Among 9 crystals of space group R3m that contain carbon, I search for a density of 9.23 g/cm³ within 0.30 g/cm³, using r2SCAN in VASP 6.6.1 for one candidate after another. For all candidates, the mean atomic mass is known in advance:

| candidate | mean atomic mass (u) |
|---|---|
| Ti4VC2N3 | 30.85 |
| TaNbCN | 74.97 |
| Ti4TaC2N3 | 43.85 |
| TaWMoC2 | 96.95 |
| Ta2Nb3V2C7 | 59.04 |
| GeSn5C4 | 71.42 |
| Ti4NbC2N3 | 35.04 |
| Zr3Ta4C7 | 77.25 |
| NbW3C3 | 97.21 |

In earlier results for crystals of space group R3m that contain carbon, the density mostly rises with the mean atomic mass, so a higher mean atomic mass points to a higher density. I picked candidates on that basis.

1. The first candidate is Ti4TaC2N3, with a density of 7.26 g/cm³.
2. The result is too low. I move to a higher mean atomic mass and try Ta2Nb3V2C7 (59.04 u), which gives 9.25 g/cm³.

It matches the target of 9.23 g/cm³, so the search ends with this crystal.